# Tuning of the band gap of CdGeH2O4 (Pm) by biaxial strain in the (001) plane

Sought is the biaxial strain in the (001) plane at which CdGeH2O4 (Pm) has a band gap of 3.024 eV, within 0.004 eV. Calculations with HSE06@PBE in GPAW 26.7.0 are used. Prior to these calculations, the structures had been relaxed with PBEsol. Only -1, -0.5, 0, +0.5 and +1 % are supported as settings for new runs.

The calculation at 0 % yields 3.004 eV. The value is too low. To find which way to go, a run at +1 % is made, giving 2.955 eV. A straight line through the last two runs reaches the target at about -0.41 %. The nearest available setting is -0.5 %, which gives 3.023 eV. Since the target is reached within the tolerance, the search is complete.